To locate the biaxial strain in the (0001) plane giving a volume per atom of 21.293 Å³ (within 0.040 Å³) for AlGa4As3P2 (R3m), a series of PBE+D4 calculations was run in CP2K. The grid of settings comprised -2.25, -1.5, -0.75 and 0 % only.

The search began at 0 %, where the value was 21.768 Å³. The result was too high. It is known that stretching a crystal usually gives it more volume. The search therefore moved to -1.5 %, and this run gave 21.274 Å³. This lay close enough to the target of 21.293 Å³, and the search stopped after two runs. An interpolation of the results indicated that exactly 21.293 Å³ would be obtained at roughly -1.442 %.